### Target density of Ni2P2O7 (P2_1/c): scan over biaxial strain in the (001) plane

Calculations with PET-OMat-S in UPET were run for Ni2P2O7 (P2_1/c) to find the biaxial strain in the (001) plane giving a density of 4.11 g/cm³, within 0.01 g/cm³. The available settings were -2, -1, 0, +1 and +2 %, and no runs were made at other values.

We started at +2 %, which gave 4.02 g/cm³.
The result was too low, and it is known that stretching a crystal usually lowers its density. The search therefore moved to +1 %, which gave 4.06 g/cm³.
A straight line through the last two runs reached the target at about -0.3 %. The nearest available setting was 0 %, which gave 4.11 g/cm³.
With this result inside the tolerance, the search was complete after three runs.

All runs made so far are collected in the following table in the order they were carried out.

```
strain (%)  density (g/cm³)
2                      4.02
1                      4.06
0                      4.11
```